**Finding a target effective electron mass among crystals that contain rhodium**

You wanted to know which of the 9 crystals that contain rhodium has an effective electron mass of 0.81 mₑ, within 0.06 mₑ. Since the effective electron mass has to be calculated for one candidate at a time, I ran them one after another with PBEsol in VASP 6.6.1. For each candidate, the minimum direct gap is known from earlier calculations. Here they are:

```
candidate              minimum direct gap (eV)
Li2GaRhO4 (P-3m1)                        0.520
HfRhP (half-Heusler)                     1.009
NbRhGe (half-Heusler)                    0.982
TiRhAs (half-Heusler)                    1.783
ZrRhAs (half-Heusler)                    1.409
K2NaRhF6 (Fm-3m)                         1.954
NaRhO2 (R-3m)                            1.367
Rb2NaRhF6 (Fm-3m)                        1.913
TiRhSb (half-Heusler)                    1.676
```

Since earlier results for crystals that contain rhodium show that a larger minimum direct gap mostly comes with a larger effective electron mass, I let this guide the choice.

For Rb2NaRhF6, the first one I calculated, the result was 1.84 mₑ. Being too high, the result pointed to a crystal with a smaller minimum direct gap. That was HfRhP, at 1.009 eV, with a result of 0.59 mₑ. That is too low, so next I took a crystal with a larger minimum direct gap: NaRhO2, whose minimum direct gap is 1.367 eV. It gave 0.84 mₑ. This is therefore the crystal the search was meant to find, reached after three runs.